The aim was to find the pressure at which the lattice parameter c of Rb2TaNbO6 (Pmm2) reached 5.645 Å, within 0.010 Å. This was determined by calculations with r2SCAN in VASP. The available settings were limited to 0, 5, 10 and 20 GPa, and no runs were made at other values.

A first calculation at 0 GPa yielded 5.827 Å. It was known that pressure usually shortens the lattice parameters. As the value was too high, 10 GPa was chosen next, and it gave 5.642 Å. This met the tolerance, and the search stopped after two runs.